I looked for a crystal among 10 crystals that contain fluorine with a band gap of 7.976 eV, give or take 0.200 eV. Each candidate was calculated in turn with HSE06 in VASP. The crystal structures were relaxed with PBEsol before these calculations.

The table below lists the mean atomic mass of each candidate, which was already known.

| candidate | mean atomic mass (u) |
|---|---|
| KCaCO3F (P-6m2) | 22.60 |
| SrBrF (P6_3/mmc) | 62.17 |
| Na2Li3F5 (I4/mmm) | 16.18 |
| MgCdNF (P3m1) | 42.43 |
| LiInF4 (Cmmm) | 32.96 |
| GdCN2F (Cmcm) | 43.25 |
| Cd2HgF6 (C2/c) | 59.93 |
| NbGaF8 (Cmmm) | 31.46 |
| Rb2NaAlF6 (Fm-3m) | 33.49 |
| Ti4Pb2O9F2 (C2/m) | 46.34 |

In earlier results for crystals that contain fluorine, the band gap is mostly smaller when the mean atomic mass is higher. This trend guides the choice. For GdCN2F, the first one I calculated, the band gap is 3.858 eV. Since the result is below the target, I picked KCaCO3F, with a lower mean atomic mass of 22.60 u. Its result is 6.230 eV. Below the target, so I went to a lower mean atomic mass. Na2Li3F5 (16.18 u) gives 9.223 eV. After three runs, the search ends without a match. Going by the results so far and the rule I used to pick candidates, the crystal I am after should have a mean atomic mass between 16.18 u and 22.60 u, but none of the untried candidates falls in that range. The closest I got was Na2Li3F5, at 9.223 eV.